# Candidates for a given band gap among crystals of three elements

The question addressed is which of 12 crystals of three elements has a band gap of 3.732 eV, within 0.100 eV. The band gap is calculated one candidate at a time with HSE06@PBE in GPAW 26.7.0. Relaxation of the crystal structures was carried out earlier with rev-vdW-DF2. The table below lists the known mean atomic mass of each candidate.

| candidate | structure | mean atomic mass (u) |
|---|---|---|
| WTeSe | Pnnm | 130.1 |
| AlBN2 | P-62m | 16.5 |
| W2SeS3 | Pm | 90.5 |
| ZnSn5O6 | P4mm | 62.9 |
| Pb8Se7S | Amm2 | 140.2 |
| CdGeO2 | Pnma | 54.3 |
| GePbO2 | P4mm | 78.0 |
| CdPbSe2 | P3m1 | 119.4 |
| Al3B5N8 | C2 | 15.4 |
| W2Te3S | P3m1 | 130.4 |
| W4Te5Se3 | Pm | 134.2 |
| ZnSnO2 | Pmm2 | 54.0 |

Earlier results for crystals of three elements show that those with a higher mean atomic mass mostly have a smaller band gap. This trend is used to guide the choice of candidates. A first calculation was made for ZnSnO2, giving 1.943 eV. To bring the result up, a candidate with a lower mean atomic mass is needed. The next calculation is for Al3B5N8, with a mean atomic mass of 15.4 u, and gives 4.352 eV. The linear estimate based on the last two results is a mean atomic mass of about 25.3 u. Since AlBN2, with 16.5 u, comes nearest among the remaining candidates, it was chosen, and 3.783 eV was found. Since this crystal meets the target, it is taken as the result of the search, which required three runs.